Target for ZnAlSbTe (R3m): a lattice parameter a of 7.55 Å, within 0.01 Å. I change the share of Zn replaced by Mg and calculate each setting with PET-OMat-S+D3(BJ) in UPET. My runs have to be done at one of 0, 33.3, 66.7 and 100 %.

I started at 0 % and got 7.50 Å.

My starting point was already at the end of the range, and the result there was too low. That leaves only one direction to go, so the next run was 66.7 %, which gave 7.60 Å.

By a straight line through the last two results, the target lies at about 33 %. I ran the nearest setting, 33.3 %, and got 7.55 Å.

Close enough to 7.55 Å. Search done.